Which pressure gives MgCd2S3 (P6_3mc) a band gap of 2.02 eV within 0.01 eV? Runs with TPSS in Quantum ESPRESSO answer this. Prior structure relaxation: r2SCAN. Calculations can be run at 0, 1.5, 3, 4.5 and 6 GPa and at no other settings.

The first run, at 0 GPa, gives 1.84 eV. With the value from the extreme setting too low, the search moves inward to 3 GPa, which gives 1.94 eV. By a straight line through the last two runs, the target lies at about 5.4 GPa. Run at 6 GPa, the nearest available: 2.02 eV. The search is complete after three runs, as this result lies within tolerance.